This section determines which biaxial strain in the (001) plane brings the maximum zone-centre phonon frequency without LO shift of AlAs (zinc blende) to 343.12 cm⁻¹ within 0.50 cm⁻¹, using PBE in GPAW 26.7.0. Calculations are available only at -1, -0.5, 0, +0.5 and +1 %.

The initial run is made at 0 % and gives 347.02 cm⁻¹. Since the result is too high and its dependence on the setting is not yet known, a second run follows at +0.5 %. It yields 345.19 cm⁻¹. A linear estimate from the last two runs places the target near +1.07 %. The closest setting that can be used is +1 %, and it yields 343.24 cm⁻¹. With this result inside the tolerance, the search is complete.